To locate the biaxial strain in the (0001) plane that brings the volume per atom of SiGe2Pb (P3m1) to 26.7 Å³ (tolerance 0.1 Å³), we carried out a series of PBE calculations with Quantum ESPRESSO 7.5. Calculations are available only at the following settings: -1.6, -0.8, 0, +0.8 and +1.6 %.

At 0 %, the calculation gives 27.3 Å³. It is known that stretching a crystal usually gives it more volume. As the value so far was too high, the search moved to -0.8 %, where the result was 27.0 Å³.

From a linear estimate based on the last two runs, the target should be reached near -1.60 %. The run at -1.6 %, the nearest available setting, gives 26.7 Å³. This lies within the tolerance of the target value, and the search therefore stops here.